**Adjustment of the share of Si replaced by Bi for a chosen lattice parameter a of Ti3PdSi4 (Pm)**

The question here is at which share of Si replaced by Bi the lattice parameter a of Ti3PdSi4 (Pm) reaches 4.996 Å, within 0.010 Å. I answered it with MACE-MPA-0 calculations in MACE 0.3.16. Only a fixed set of settings could be run, namely 0, 6.25, 12.5 and 25 %.

The first run, at 25 %, gave 5.231 Å.

At the extreme setting used first, the result came out too high. This left settings on one side only, and the following run, at 6.25 %, gave 5.002 Å.

With this value inside the tolerance, I ended the search, having made two runs.